The aim was to find which of 12 films with (010) faces had an ionisation energy of 5.328 eV, within 0.050 eV. The ionisation energy was calculated for one candidate at a time with PBE in Quantum ESPRESSO. For reference, the candidates' band gaps from earlier calculations were as follows.

```
candidate         crystal structure    film  band gap (eV)
ZnCd3Te2Se2(010)                 Cm   4.4 Å          1.988
Y2Sc3N5(010)                   Immm   7.0 Å          0.243
Na2MnCl4(010)                  Pbam   6.0 Å          2.088
Al4GaAsP4(010)                   Cm   5.9 Å          0.430
Ga2In3As5(010)                   Cm   4.2 Å          1.483
Cd3HgSe2S2(010)                  Cm   6.5 Å          1.539
GaIn5As6(010)                    Cm   6.5 Å          0.602
MgTiCu2O4(010)                 C2/m   4.6 Å          0.236
AlIn3P4(010)                     Cm  10.3 Å          1.170
HfTiO4(010)                  P2_1/m   3.6 Å          3.800
Ge2TeS(010)                      Cm   4.0 Å          1.057
AlGa2InP4(010)                   Cm   4.0 Å          2.001
```

Among films with (010) faces, a larger band gap had mostly gone with a higher ionisation energy in earlier results. The search used this as a guide, within films with (010) faces only.

1. For MgTiCu2O4(010), the first candidate, the result was 4.495 eV.
2. Below target, so the search moved to a larger band gap: AlIn3P4(010) (1.170 eV) gave 5.325 eV.

This crystal met the target, so the search stopped here.